### Searching among films that contain sodium for a given ionisation energy

We now seek, among 10 films that contain sodium, a crystal with an ionisation energy of 6.769 eV, allowing 0.100 eV. The ionisation energy is obtained with PBE in Quantum ESPRESSO for one candidate after another. The crystal structures had been relaxed beforehand with another method, PBEsol. The table below lists the band gap of each candidate, as known from earlier calculations.

| candidate | crystal structure | film | band gap (eV) |
|---|---|---|---|
| Na2Mg2SbAs(110) | Pmma | 9.0 Å | 0.911 |
| NaCl(001) | rock salt | 11.2 Å | 5.098 |
| NaBiS2(11-20) | R-3m | 8.1 Å | 1.830 |
| Na2HCl(11-20) | – | 7 Å, Cl at the surface | 3.328 |
| NaClO3(001) | P2_1/m | 18.7 Å | 5.068 |
| NaLiAsPN4(100) | I-4 | 12.4 Å | 1.189 |
| Na4H2ICl(11-20) | – | 7 Å, I at the surface | 3.322 |
| Na4H2ClF(11-20) | – | 7 Å, F at the surface | 2.880 |
| Na2Te(311) | antifluorite | 8.7 Å | 1.348 |
| Na4H2BrCl(11-20) | – | 7 Å, Br at the surface | 3.330 |

Earlier results for films that contain sodium show that those with a larger band gap mostly have a higher ionisation energy. This guides the choice of the next candidate. For Na2Te(311), the first candidate, the calculation gives an ionisation energy of 3.876 eV. Since the value is too low, the next candidate is NaCl(001), with a larger band gap of 5.098 eV. Its result is 6.716 eV. This crystal satisfies the search, which ends here after two runs.